To identify which of 10 crystals that contain arsenic had a mean nearest-neighbour distance of 2.877 Å within 0.020 Å, the candidates were calculated individually with MS2 in VASP.

The mean atomic mass of each candidate was already known and is listed in the following table.

```
candidate	mean atomic mass (u)
GaInAs2 (P-4m2)	83.6
GaBAs2 (P-4m2)	57.6
Y2VAsO8 (I-4m2)	36.0
AlAs (rock salt)	51.0
Al2InSb2As (P3m1)	81.2
AlBAs2 (R3m)	46.9
Tl4As3 (R-3m)	148.9
Al2Ga2AsP3 (Amm2)	45.2
AlGa2Sb2As (Imm2)	80.8
In4As3P (P-43m)	89.4
```

For crystals that contain arsenic, previous results indicated that the mean atomic mass and the mean nearest-neighbour distance mostly rose together, those with a higher mean atomic mass having a larger mean nearest-neighbour distance. This informed the selection.

AlGa2Sb2As was calculated first, and its mean nearest-neighbour distance was found to be 2.560 Å. To raise the result, a candidate with a higher mean atomic mass was selected, namely In4As3P (89.4 u). It gave 2.596 Å. As the value fell short of the target, the next candidate was Tl4As3, whose mean atomic mass was higher at 148.9 u. The result was 2.868 Å. The crystal was therefore the one sought, and the search concluded.